**A search among crystals of space group P2_1/m that contain selenium for a given mean nearest-neighbour distance**

The following question is considered: which of 10 crystals of space group P2_1/m that contain selenium has a mean nearest-neighbour distance of 3.0503 Å, within 0.0200 Å? The mean nearest-neighbour distance is obtained with PET-OMAD-S in UPET 0.3.1, one candidate after another.

The mean atomic mass of each candidate is already known and is listed in the table below.

```
candidate,mean atomic mass (u)
Ta2Se3,119.8
Pb3TeSe2,151.2
In6Se7,95.5
ZrHfSe4,97.6
SnPbSeS,109.2
SnPbTeSe,133.1
BaSeO3,52.9
TaNbSe3,102.2
Al6Se7,55.0
Nb2Se3,84.5
```

The choice is guided by a trend seen in earlier results for crystals of space group P2_1/m that contain selenium: among them, a higher mean atomic mass mostly goes with a larger mean nearest-neighbour distance. The calculation is first performed for ZrHfSe4, yielding a mean nearest-neighbour distance of 2.5790 Å. Since the value falls short of the target, a candidate with a higher mean atomic mass is chosen, namely SnPbTeSe (133.1 u). The calculation yields 3.0380 Å. This crystal is therefore the one that was sought, and the search ends.